Problem: which of 13 crystals that contain lanthanum has a density of states near the Fermi level of 0.605 states/eV per atom, within 0.040 states/eV per atom? The density of states near the Fermi level is calculated for one candidate at a time with PBE+D3(BJ) in VASP. The mean nearest-neighbour distance of each candidate is known from earlier calculations and is listed in the table below.

```
candidate           mean nearest-neighbour distance (Å)
LaCu2 (P6/mmm)                                     2.69
La3Al (Cu3Au type)                                 3.46
LaI2 (I4/mmm)                                      3.34
LaVSe4 (P2/m)                                      2.55
La2C2IBr (Cm)                                      2.32
LaTe (rock salt)                                   3.20
La3Pb (Cu3Au type)                                 3.54
LaH2 (fluorite)                                    2.42
LaCeTeI2 (R3m)                                     3.16
La3In (Cu3Au type)                                 3.53
LaZrBr2 (R3m)                                      2.91
La3Sn (Cu3Au type)                                 3.51
La2PI2 (P-3m1)                                     3.07
```

Earlier results for crystals that contain lanthanum show that those with a larger mean nearest-neighbour distance mostly have a higher density of states near the Fermi level. This guides the choice of the next candidate.

Starting with LaTe, the calculation gives a density of states near the Fermi level of 0.710 states/eV per atom.

To bring the result down, the search picks a crystal with a smaller mean nearest-neighbour distance: LaCeTeI2 (3.16 Å). It gives 1.459 states/eV per atom.

Against the rule of thumb, the result for LaCeTeI2 moved away from the target, so mean nearest-neighbour distance is not all that counts. The search continues. To bring the result down, the search picks a crystal with a smaller mean nearest-neighbour distance: La2C2IBr (2.32 Å). It gives 0.330 states/eV per atom.

The last two results, joined by a straight line, point to a mean nearest-neighbour distance of about 2.52 Å. Nearest among those left is LaVSe4 (2.55 Å), which yields 0.642 states/eV per atom.

With this crystal the search ends after four runs.